A series of r2SCAN calculations in VASP was undertaken to establish the share of Se replaced by Br at which the maximum gap near the Fermi level of Cd3Se2S (Cm) lies within 0.005 eV of 1.199 eV. Runs are possible at 0, 8.33, 12.5 and 25 % and at no other settings.

The initial run was made at 8.33 % and produced 1.182 eV. The result lies below the target. Since one run alone does not indicate the direction of change, a further calculation was performed at 12.5 %. It gave 1.160 eV. The last step went in the wrong direction, so the next run was made on the other side, at 0 %. It gave 1.197 eV. This value agrees with the target of 1.199 eV within the tolerance, and the search ends here.